### Reaching a chosen minimum direct gap in CdBr2 (R-3m) by adjusting strain along [11-20] under uniaxial stress

At which strain along [11-20] under uniaxial stress does the minimum direct gap of CdBr2 (R-3m) reach 3.81 eV, within 0.02 eV? To answer this, calculations with HSE06@PBE in GPAW are run at several settings. It should be kept in mind that the geometries come from a prior relaxation with PBE+D3(BJ). In answering it, we can draw only on calculations at 0, +1.5, +3 and +4.5 %, the settings at which runs are possible.

We begin at 0 %, where the calculation yields 3.99 eV. An extreme setting was used for the first run, and the value it produced is too high. This leaves settings on one side only, and the natural next step is +1.5 %. That run gives 3.93 eV. Drawing a straight line through the two latest results, we expect the target near +4.5 %. We therefore run at +4.5 %, the closest setting available, and obtain 3.78 eV. With the target enclosed by the runs at +1.5 % and +4.5 %, the next choice is +3 %, between these two settings. There the result is 3.86 eV. The search ends without a suitable setting. The results for the neighbouring settings +3 % and +4.5 % lie on either side of the target of 3.81 eV, but neither falls within the tolerance. The closer of the two is +4.5 %, with 3.78 eV, and a straight line between the two results would reach the target at about +3.9 %.